## Finding the pressure that gives Zn6AgAu (R-3m) the mean nearest-neighbour distance we want

We want the pressure at which the mean nearest-neighbour distance of Zn6AgAu (R-3m) reaches 2.68 Å, within 0.01 Å, and we find it with PET-OMat-S calculations in UPET. We can only run calculations at 0, 2.5, 5 and 7.5 GPa, so those are the settings we have to work with.

Running first at 5 GPa, we get 2.66 Å.

Right now we are too low. Here the physics helps: pressure usually brings the atoms closer together. That points us to 2.5 GPa, which gives 2.68 Å.

That is within the tolerance, so we stop here after two runs.